The question is at which biaxial strain in the (001) plane the band gap of HfSiO4 (F-43m) comes to 5.257 eV, within 0.002 eV. It was answered by calculations with PBEsol using SIESTA. Results can be obtained at -2.4, -1.6, -0.8 and 0 %, and at no other settings.

The calculation at 0 %, the first of the series, gave 5.264 eV. With the first run placed at the end of the range and its value found to be too high, the settings on one side were excluded. The calculation at −1.6 % followed and gave 5.220 eV.

As the target is bracketed by −1.6 % and 0 %, the next calculation was carried out at −0.8 %, which gave 5.252 eV. The search ended without a suitable setting. The target of 5.257 eV lies between the results for the neighbouring settings −0.8 % and 0 %, but neither is within the tolerance. The closer of the two is −0.8 %, with 5.252 eV, and a straight line between the two results reaches the target at about −0.47 %.

The runs described above are listed in the following table in the order in which they were performed.

```
strain (%)  band gap (eV)
0                   5.264
−1.6                5.220
−0.8                5.252
```